Among 11 crystals with the Heusler structure, which one has a degree of spin polarisation near the Fermi level of 18.05 % (within 3.00 %)? We compute candidates singly with WC in GPAW.

The table below lists the mean nearest-neighbour distance for each candidate, taken from earlier calculations.

| candidate | mean nearest-neighbour distance (Å) |
|---|---|
| MnGaPd2 | 2.65 |
| MnFe2Si | 2.40 |
| MnInNi2 | 2.58 |
| MnGaNi2 | 2.48 |
| MnNi2Sb | 2.59 |
| TiAlFe2 | 2.50 |
| MnGaPt2 | 2.67 |
| MnNi2Sn | 2.58 |
| AlFe2Mo | 2.51 |
| VFe2Si | 2.42 |
| CrAlFe2 | 2.43 |

Earlier results on crystals with the Heusler structure guide the search. In that group, crystals whose mean nearest-neighbour distance is larger mostly have a lower degree of spin polarisation near the Fermi level.

The search begins with AlFe2Mo and obtains 80.65 %. Too high, so we turn to a larger mean nearest-neighbour distance and pick MnGaPt2 (2.67 Å). The result is 17.44 %. With this the target 18.05 % is reached, and this crystal is our answer. The search uses two runs.